We search 13 crystals of two elements for one with a maximum zone-centre phonon frequency without LO shift of 172 cm⁻¹ (to within 20 cm⁻¹), calculating candidates one by one with LDA in GPAW. We start from the volume per atom of the candidates, as found in earlier calculations.

```
candidate     structure  volume per atom (Å³)
AlN           rock salt                 8.114
ZrO2           I4_1/amd                13.709
Ag2S       antifluorite                18.143
TiSi               Cmmm                13.790
VN          zinc blende                10.260
ZnSe           wurtzite                21.446
LiAg           I4_1/amd                14.811
Au3N          ReO3 type                18.956
MgIn3        Cu3Au type                22.676
FePt             P4/mmm                12.998
Zr2Cu            I4/mmm                18.086
NbSi2            I4/mmm                14.255
V3Rh              Pm-3n                12.828
```

For crystals of two elements, earlier results suggest that the maximum zone-centre phonon frequency without LO shift is mostly lower where the volume per atom is larger, and the search follows this trend.

The first result, for Zr2Cu, is 220 cm⁻¹. The result is above the target. Next is Au3N, with a larger volume per atom of 18.956 Å³, giving 480 cm⁻¹. The result for Au3N breaks the rule of thumb, a reminder that the volume per atom is not the only factor. The search continues. To bring the value down, the search moves to a larger volume per atom and takes MgIn3 (22.676 Å³), which gives 170 cm⁻¹. This crystal is the one we were looking for, and the search ends here after three runs.